Locating the biaxial strain in the (001) plane that yields a desired volume per atom for SrZn13 (Fm-3c)

For SrZn13 (Fm-3c), we vary the biaxial strain in the (001) plane until the volume per atom matches 14.797 Å³ to within 0.030 Å³, calculated with PBEsol in GPAW. Runs can be carried out only at -3, -2, -1 and 0 %, with no intermediate settings.

The search begins at -2 %, with a result of 15.022 Å³.

The value obtained so far is too high. It is known that stretching a crystal usually gives it more volume, so the search moves to -3 % and obtains 14.797 Å³. No further adjustment is required, as this result meets the tolerance.